Finding the biaxial strain in the (001) plane that gives a target band gap for Mg2ZnO3 (Immm)

Question: at what biaxial strain in the (001) plane does the band gap of Mg2ZnO3 (Immm) reach 5.52 eV, within 0.03 eV? I answered this with PBE0@PBE calculations in GPAW. Geometries come from an earlier relaxation with PBEsol. The setting can only take the values 0, +1.5, +3 and +4.5 %.

First run, at +3 %: 5.17 eV. The value is below target. To find the direction, a second run at +1.5 % gives 5.34 eV. Fitting a line through the last two results puts the target near −0.1 %. I ran the nearest setting, 0 %: 5.50 eV. This meets the target within the tolerance. Total: three runs.